Among 12 films that contain oxygen, one with an ionisation energy of 8.79 eV is wanted, to within 0.10 eV. The ionisation energy is obtained for each candidate in turn with PBE0@PBE, using GPAW 26.7.0. Each structure had first been relaxed with PBE.

Earlier calculations provide the band gap of every candidate, as listed in the following table.

| candidate | crystal structure | film | band gap (eV) |
|---|---|---|---|
| ZrSiO4(110) | I4_1/amd | 9.4 Å | 7.0 |
| In2O3(0001) | – | 10 Å, In at the surface | 3.4 |
| GeSnO4(100) | P-42_1m | 4.7 Å | 4.6 |
| Al2O3(100) | C2/m | 5.8 Å | 6.7 |
| LiTaO3(11-20) | R3c | 10.4 Å | 6.0 |
| NaLaSeO(11-20) | R3m | 16.0 Å | 3.2 |
| Mg2CdO3(010) | Immm | 6.7 Å | 3.9 |
| BaHgO2(11-20) | R-3m | 8.4 Å | 4.4 |
| YClO(100) | P4/nmm | 7.8 Å | 6.6 |
| Ga2O3(0001) | R-3c | 9.1 Å | 5.0 |
| ZnP2O6(001) | C2/c | 7.1 Å | 4.6 |
| HfSiO4(110) | F-43m | 11.7 Å | 3.3 |

Previous work on films that contain oxygen shows that a larger band gap usually goes with a higher ionisation energy. Within films that contain oxygen, this serves as a guide when choosing which candidate to calculate. The search starts with HfSiO4(110), which gives 7.21 eV. That falls short, so the next candidate is Ga2O3(0001), with a larger band gap of 5.0 eV. The calculation gives 8.56 eV. The result is below the target, which points to a crystal with a larger band gap. LiTaO3(11-20), whose band gap is 6.0 eV, gives 8.24 eV. This goes against the rule of thumb: LiTaO3(11-20) lies further from the target, showing that band gap is not the whole story. The search goes on. Since the result falls short of the target, YClO(100) is chosen next for its larger band gap of 6.6 eV. Its value is 7.66 eV. The result for YClO(100) moved away from the target, against the rule of thumb, so band gap is not all that counts. The search continues. Since the result falls short of the target, ZrSiO4(110) is chosen next for its larger band gap of 7.0 eV. Its value is 9.48 eV. The last two results, taken on a straight line, point to a band gap of about 6.8 eV. Of those still untried, Al2O3(100) (6.7 eV) lies closest, and it gives 8.76 eV. Being within the tolerance, this crystal satisfies the search, and no further candidates are examined.